The task is to find the biaxial strain in the (100) plane at which AlGa2N3 (Cm) has a density of 5.08 g/cm³, to within 0.02 g/cm³, using calculations with PBEsol in VASP. You are limited to the settings 0, +1.5, +3 and +4.5 %, and no runs can be made at values in between.

As a starting point we take 0 %, and the result is 5.21 g/cm³.

Our current result is too high, and we know that stretching a crystal usually lowers its density. This tells us which side of the range to search, and the next run, with +1.5 %, gives 5.12 g/cm³.

That moved us towards the target without reaching it, so the next run is further on, at +3 %. It gives 5.02 g/cm³.

Since +1.5 % and +3 % are neighbouring settings and neither of their results comes within the tolerance of the target, there is nothing left to try, even though the target of 5.08 g/cm³ lies between them. We therefore record +1.5 %, with 5.12 g/cm³, as the closest setting, and note that linear interpolation puts the target at about +2.1 %.